Which of 12 crystals that contain strontium has a band gap of 0.9 eV, within 0.2 eV? To answer this, the band gap is calculated with PBEsol in CP2K 2026.2 for one candidate after another. The following table gives the formation energy of the candidates, based on earlier calculations.

```
candidate     structure  formation energy (eV/atom)
BaSrZr2O6          Amm2                      -3.371
Sr3SnTe4          Pm-3m                      -1.319
SrIn2            P6/mmm                      -0.440
SrMgSe2          P4/mmm                      -1.461
BaSrZr2O6           R3m                      -3.367
Sr2PdSe3           Immm                      -1.309
SrGaSi             Pmna                      -0.436
SrMgCl4          P4/mmm                      -2.026
Sr2ZrSnO6         Fm-3m                      -2.767
Sr2Pd4BiAsP2       Amm2                      -0.690
Sr2TaBiO6          C2/m                      -2.654
BaSrMo2O8           I-4                      -2.571
```

For crystals that contain strontium, earlier results indicate that the band gap is mostly smaller where the formation energy is higher. The choice of candidates follows this trend. We start with Sr2PdSe3, which gives 0.0 eV. That is too low. A candidate with a lower formation energy is needed, so SrMgCl4 (-2.026 eV/atom) comes next and gives 3.0 eV. From the last two results, a straight line reaches the target at a formation energy of roughly -1.524 eV/atom. The remaining candidate closest to this is SrMgSe2, at -1.461 eV/atom, and it gives 0.8 eV. That value is close enough to 0.9 eV, so this crystal is the one sought, found after three runs.